At which strain along [010] under uniaxial stress does the volume per atom of FeCoF4 (Cmmm) reach 11.633 Å³, within 0.007 Å³? This is answered with vdW-DF-C09 calculations in SIESTA. Only the following settings can be run: -2.4, -1.6, -0.8 and 0 %.

At -0.8 % the result is 11.592 Å³. The value so far is too low. Since stretching a crystal usually gives it more volume, the next setting should lie on the side that corrects this, so the next run uses 0 %. It gives 11.636 Å³. With this, the target 11.633 Å³ is met within the tolerance. The search is complete.